**Identification of a crystal with a given band gap among crystals that contain scandium**

This section searches 10 crystals that contain scandium for a band gap of 0.5 eV within 0.1 eV, calculating one candidate at a time with LDA in Quantum ESPRESSO. From earlier calculations, the volume per atom of the candidates is as follows.

| candidate | volume per atom (Å³) |
|---|---|
| LaScAl2O6 (R32) | 9.95 |
| BaScO2F (P4/mmm) | 13.76 |
| YSc2InN4 (R-3m) | 11.95 |
| Sc4Ag3Rh (Im-3m) | 17.78 |
| Y2Sc3N5 (R-3m) | 12.09 |
| Sc3PbC (Pm-3m) | 17.73 |
| ScGa2InO6 (P-6m2) | 10.87 |
| ScAlN2 (P4/mmm) | 9.69 |
| Sc2InN3 (I4/mmm) | 11.34 |
| Sc2CuRu (P4/mmm) | 15.56 |

Earlier results for crystals that contain scandium show that those with a larger volume per atom mostly have a smaller band gap. This guides the choice of the next candidate. For Y2Sc3N5, the first candidate, the calculation gives 0.0 eV. The value lies below the target. Choosing a smaller volume per atom, the next candidate is ScGa2InO6 at 10.87 Å³, giving 2.0 eV. A linear estimate from the last two results puts the target near a volume per atom of 11.79 Å³. The closest remaining candidate is YSc2InN4, with 11.95 Å³, which yields 0.6 eV. The crystal sought has thereby been found, after three runs in total.